For ZrMoS4 (P-6m2), we search for the strain along [0001] under uniaxial stress that gives a uniaxial stress of -0.53 GPa, with a tolerance of 0.09 GPa. The calculations use PBE+D3(BJ) in VASP 6.6.1. Runs can only be done at the following settings: -1.6, -0.8, +0.8 and +1.6 %.

We start at -1.6 % and get -1.04 GPa. It helps to remember that more stretching needs more tensile stress. Our value is too low, so -0.8 % is the next setting on the right side, and it gives -0.49 GPa. That is close enough to -0.53 GPa, and the search ends after two runs. For the record, interpolation between runs gives about -0.858 % for exactly -0.53 GPa.